BAs (P6_3/mmc): density as a function of strain along [11-20] under uniaxial stress

Which strain along [11-20] under uniaxial stress gives BAs (P6_3/mmc) a density of 3.771 g/cm³? The tolerance is 0.006 g/cm³. Runs with rev-vdW-DF2 in Quantum ESPRESSO 7.5 settle this. The permitted settings are 0, +1.5, +3 and +4.5 %. Runs at other settings are not possible.

The search starts at 0 %. The value there is 3.846 g/cm³. The result up to now is too high. The relevant fact is that stretching a crystal usually lowers its density. This points toward +3 %. At +3 % the value is 3.770 g/cm³. This value counts as a match for the target of 3.771 g/cm³. The search ends here. A value of exactly 3.771 g/cm³ is expected near +2.96 %, by interpolation between the runs.